Here we search for the biaxial strain in the (0001) plane that gives SnS2 (CdI2 type) an elastic constant C11 of 140 GPa, within 2 GPa, using PBE+D3(BJ) in Quantum ESPRESSO 7.5. Only the settings -3, -2, -1 and 0 % are available for runs.

We start at 0 % and get 126 GPa. The first result, taken at an end of the range, was too low. That leaves settings on one side only, so we go on with -1 %, which yields 135 GPa. A linear estimate from the last two runs points to about -1.6 %, so we run at -2 %, the closest setting, and get 144 GPa. The target 140 GPa falls between the results of the neighbouring settings -2 % and -1 %. Both are outside the tolerance, so no setting succeeds. The nearest is -2 % with 144 GPa, and a line through both results crosses the target at roughly -1.6 %.